At which pressure does the volume per atom of LiNbNCl (P-6m2) come to 12.1 Å³, to within 0.1 Å³? This is answered here by PBEsol calculations using VASP. Calculations are available only at the settings 0, 3, 6, 9 and 12 GPa.

A first calculation is made at 3 GPa, with the result 12.5 Å³. Because pressure lowers the volume per atom, a value that is too high indicates on which side the search should continue. Accordingly, 6 GPa is tried next, and 12.1 Å³ is obtained. The tolerance is met, and no further runs are needed. In all, two runs were made.